At what pressure does the volume per atom of Hf4Ti4CN7 (Amm2) reach 10.0 Å³ within 0.1 Å³? Runs with PET-MAD-S 1.6 in UPET 0.3.1 settle this. Calculations are available only at 0, 5, 10 and 20 GPa, so the answer must be chosen from these settings.

At 0 GPa, the starting point, the result is 10.8 Å³. The value so far is too high. Since pressure lowers the volume per atom, the next run uses 5 GPa, which gives 10.6 Å³.

A linear estimate places the target at about 20.0 GPa. At 20 GPa, the nearest available setting, the result is 10.0 Å³. The target of 10.0 Å³ is thereby reached within the tolerance, after three runs in total.